Here the question is which of 8 films with (001) faces that contain chlorine has an ionisation energy of 5.62 eV, within 0.06 eV. To answer it, I calculate the ionisation energy with PBE in Quantum ESPRESSO 7.5, one crystal at a time. From earlier calculations I already know the mean nearest-neighbour distance of each candidate:

```
candidate     crystal structure                    film  mean nearest-neighbour distance (Å)
KSeClO3(001)                  –  7 Å, Se at the surface                               1.8220
KSClO3(001)                   –   7 Å, S at the surface                               1.7935
CsAgCl2(001)               Cmcm                   5.8 Å                               2.7889
AgCl(001)             rock salt                  16.8 Å                               2.7825
K3BrCl2(001)               Immm                  13.8 Å                               3.1568
TlCl(001)             rock salt                  13.1 Å                               3.0375
CsClO4(001)               F-43m                   8.1 Å                               1.7835
KClO4(001)                    –   7 Å, O at the surface                               1.7024
```

For films with (001) faces that contain chlorine, earlier results suggest that the ionisation energy is mostly lower where the mean nearest-neighbour distance is larger. I let this guide the search. My first calculation is for TlCl(001), and it gives 5.55 eV. That is too low, so I turn to a crystal with a smaller mean nearest-neighbour distance: CsAgCl2(001), whose mean nearest-neighbour distance is 2.7889 Å. It gives 5.46 eV. Contrary to the rule of thumb, CsAgCl2(001) takes the value further from the target. Evidently the mean nearest-neighbour distance does not decide everything, and I continue. Since the value is too low, I choose a crystal with a smaller mean nearest-neighbour distance, namely KSeClO3(001) at 1.8220 Å. Its result is 5.70 eV. To bring the value down, I go to a crystal with a larger mean nearest-neighbour distance: AgCl(001) (2.7825 Å). It gives 5.57 eV. With this crystal I have found the one with 5.62 eV, after four runs in all.